The task is to find the pressure that brings the mean nearest-neighbour distance of YRe2SiC (Cmcm) to 2.1890 Å, within 0.0010 Å. Each run is a calculation with PBE in VASP. The allowed settings are 0, 2, 4 and 8 GPa, and no others.

We begin at 0 GPa. The result is 2.2110 Å.

The value so far is too high. We know that pressure usually brings the atoms closer together. This tells us which side to search. The next setting is 4 GPa, and it gives 2.1993 Å.

A straight line through the last two runs reaches the target at about 7.5 GPa. The nearest available setting is 8 GPa. It gives 2.1885 Å.

The tolerance is met. The search took three runs.